### Candidates among films that contain arsenic for a chosen electron affinity

The aim is to find which of 13 films that contain arsenic has an electron affinity of 4.512 eV, to within 0.030 eV. The electron affinity is calculated for one candidate at a time with PBE in GPAW. Structural relaxation was carried out separately, with LDA, before these values were calculated.

Earlier calculations give the following band gap for the candidates:

| candidate | crystal structure | film | band gap (eV) |
|---|---|---|---|
| GaAl3As4(010) | Cm | 9.9 Å | 1.5 |
| Al2Ga2In2As5P(11-20) | – | 8 Å, P at the surface | 1.2 |
| Ga2SbAs(11-20) | – | 8 Å, As at the surface | 1.2 |
| Ga3AsP2(11-20) | P3m1 | 5.8 Å | 0.3 |
| GaBSbAs(11-20) | R3m | 7.6 Å | 0.6 |
| AlGaInAs3(11-20) | – | 8 Å, As at the surface | 1.1 |
| AlGaSbAs(11-20) | R3m | 8.3 Å | 0.8 |
| Al2Ga2In2SbAs5(11-20) | – | 8 Å, Sb at the surface | 1.0 |
| AlInAsP(11-20) | R3m | 8.1 Å | 1.3 |
| Ga4SbAsP2(11-20) | – | 8 Å, As at the surface | 1.0 |
| In3AsP2(11-20) | P3m1 | 6.3 Å | 0.5 |
| Al4As3N(10-10) | – | 14 Å, N at the surface | 1.0 |
| Al2Ga2In2As5N(11-20) | – | 8 Å, N at the surface | 1.0 |

For films that contain arsenic, previous results suggest that the electron affinity is mostly smaller when the band gap is larger, and the candidates are chosen with this in mind.

The search starts with Ga2SbAs(11-20), which gives 3.798 eV. As the result is too low, the search moves to a smaller band gap, choosing In3AsP2(11-20) (0.5 eV). This gives 4.499 eV. That matches the target of 4.512 eV, and the search stops after two runs.